### Finding the biaxial strain in the (001) plane that gives Ba2HfTiO6 (Pmm2) a target density

The aim of this search is to find the biaxial strain in the (001) plane at which the density of Ba2HfTiO6 (Pmm2) reaches 7.095 g/cm³, within 0.010 g/cm³. Each run is a PET-MAD-S 1.6 calculation in UPET. The set of settings for which runs can be carried out is fixed to 0, +0.8, +1.6 and +2.4 %.

A first run is made at 0 %. It gives 7.174 g/cm³. The next setting follows from the fact that stretching a crystal usually lowers its density. Since the value so far is too high, the run is made at +1.6 %, and the result is 7.019 g/cm³. A linear estimate from the last two results places the target near +0.82 %. The next run is therefore at +0.8 %, the closest setting available, and it gives 7.096 g/cm³. With this result inside the tolerance, the workflow stops, having used three runs in total.

Each run mentioned above is summarised in the table that follows, in the order it was made.

| strain (%) | density (g/cm³) |
|---|---|
| 0 | 7.174 |
| 1.6 | 7.019 |
| 0.8 | 7.096 |